For MgO (rock salt), the thickness of a film with (110) faces was sought at which the electron affinity equalled 2.14 eV to within 0.02 eV. The runs used r2SCAN in the unnamed code. Runs were possible only at the following settings: 4.5, 10.4, 16.4 and 22.3 Å.

The first run, at 4.5 Å, gave 2.71 eV. A value that was too high came from the first run, which had used the setting at the end of the range. The search therefore continued with 10.4 Å on the only side left, and this run gave 2.14 eV. This value was accepted as within the tolerance, which ended the search.